Problem: which of 8 crystals that contain bismuth has a band gap of 1.35 eV, to within 0.10 eV? We calculate the band gap with r2SCAN in GPAW 26.7.0, one candidate at a time. Each crystal structure was first relaxed with PBE, and the calculations started from these geometries.

The mean atomic mass is already known for every candidate and is listed below.

| candidate | structure | mean atomic mass (u) |
|---|---|---|
| AlBi3O6 | R3 | 75.0 |
| Al4BiSb3 | P-4m2 | 85.3 |
| AlInBi2 | P-4m2 | 139.9 |
| Ca2TaBiO6 | I4/m | 56.6 |
| NaBiS2 | P4/mmm | 74.0 |
| AlBiO3 | R3c | 56.8 |
| LiInBiCl | P-6m2 | 91.5 |
| ScBiO3 | P3m1 | 60.4 |

Previous results for crystals that contain bismuth indicate that the band gap is mostly smaller when the mean atomic mass is higher. That helps us choose among the candidates.

1. We start with Ca2TaBiO6 and obtain 2.83 eV.
2. That is too high, so the next candidate has a higher mean atomic mass: Al4BiSb3, with 85.3 u. It gives 1.28 eV.

We have found the crystal we were looking for, after two runs.